The lattice parameter c of Be4CdAu3 (R3) depends on the share of Be replaced by Zn. Which share of Be replaced by Zn gives 8.5989 Å, within 0.0200 Å? PET-OMat-S calculations in UPET 0.3.1 are used to find out. Runs are available only at 0, 6.25, 12.5 and 25 %.

Starting at 12.5 % gives 8.7658 Å. That is too high. One run does not show which way to go. A second run is made at 25 %. It gives 8.9462 Å. A linear estimate from the last two runs puts the target at about 0.9 %. The next run is at 0 %, the nearest setting. Result: 8.5885 Å. Result: 0 %, with 8.5885 Å. This meets the target.

All runs are listed below in the order in which they were made.

| share replaced (%) | c (Å) |
|---|---|
| 12.5 | 8.7658 |
| 25 | 8.9462 |
| 0 | 8.5885 |